# Locating the biaxial strain in its plane that yields a desired film height for TiSe2 (single layer)

This section locates the biaxial strain in its plane at which the calculated film height of TiSe2 (single layer) equals 3.02 Å, within 0.01 Å. All runs use r2SCAN in GPAW. Calculations are available only at -2, -1, 0, +1 and +2 %.

The search begins at 0 %, with a result of 3.05 Å. Too high, but a single point leaves the direction open, so a second run follows at -1 %. It yields 3.08 Å.

The last two results, joined by a straight line, meet the target at roughly +1.0 %. At +1 %, the nearest setting, the calculation yields 3.02 Å. The search is complete after three runs, since this value matches the target within the tolerance.